**Looking through crystals of space group P3m1 that contain phosphorus for the right density**

To find which of 11 crystals of space group P3m1 that contain phosphorus reaches a density of 3.5 g/cm³ (within 0.1 g/cm³), I calculated candidates one after the other using PBE in GPAW. For guidance I had the mean atomic mass of all candidates already, as in this table.

\begin{tabular}{lr}
\hline
candidate & mean atomic mass (u) \\
\hline
Ga2AsP & 61.3 \\
B2SbP & 43.6 \\
Al3AsPN & 33.5 \\
Ga3As2P & 65.0 \\
GaBSbP3 & 49.2 \\
K2Pb2SbP & 107.6 \\
In3SbAsP & 95.4 \\
Al4SbAs2P & 51.3 \\
AlB2AsP2 & 30.9 \\
Al2InP2N & 40.8 \\
Li3LaAsP & 44.3 \\
\hline
\end{tabular}

For crystals of space group P3m1 that contain phosphorus, previous results suggest that the mean atomic mass and the density mostly rise together. Candidates with a higher mean atomic mass should therefore have a higher density, and I chose on that basis. First up was GaBSbP3, with a result of 4.0 g/cm³. Too high, so I picked Al3AsPN, whose mean atomic mass of 33.5 u is lower. Its result was 3.1 g/cm³. A straight line through the last two results puts the target at a mean atomic mass of about 40.5 u. Of the candidates left, Al2InP2N comes nearest (40.8 u), and it gave 3.6 g/cm³. So the answer is Al2InP2N, at 3.6 g/cm³. It took three runs.